Our task is to find, among 16 crystals that contain vanadium, a crystal with a longitudinal speed of sound of 7.4 km/s, within 0.1 km/s. Each candidate is calculated in turn with PBEsol, using VASP 6.6.1.

Before starting, we list the volume per atom of each candidate, which is known from earlier calculations.

| candidate | volume per atom (Å³) |
|---|---|
| VPd (P4/mmm) | 13.61 |
| MgVO3 (Cmcm) | 13.86 |
| HfVMn2 (Heusler) | 13.21 |
| K2TaVO6 (Fm-3m) | 11.73 |
| VMoC (P3m1) | 11.44 |
| MgTaVO6 (Amm2) | 15.65 |
| VPd3 (Cu3Au type) | 14.12 |
| VRh (P4/mmm) | 13.19 |
| V3W (Fm-3m) | 13.62 |
| VSi2 (P6_222) | 12.45 |
| TaNb2VN4 (Pmm2) | 10.13 |
| VW (Fd-3m) | 14.36 |
| Sr2VGaO6 (Fm-3m) | 11.34 |
| Rb2KVO8 (I-42m) | 15.18 |
| V2O3 (R-3m) | 18.12 |
| VAs (NiAs type) | 14.65 |

For crystals that contain vanadium, earlier results suggest that the volume per atom and the longitudinal speed of sound tend to move in opposite directions: a larger volume per atom mostly comes with a lower longitudinal speed of sound. This helps us choose among the candidates.

The search opens with VSi2, whose calculated longitudinal speed of sound is 9.1 km/s. Since the result is too high, VAs comes next. Its volume per atom of 14.65 Å³ is larger. The calculation gives 6.2 km/s. By a linear estimate from the last two results, the target should lie at a volume per atom of about 13.74 Å³. The candidate left that comes nearest is MgVO3, with 13.86 Å³, and its result is 7.4 km/s. This crystal thus meets the target of 7.4 km/s within the tolerance, and the search is complete after three runs.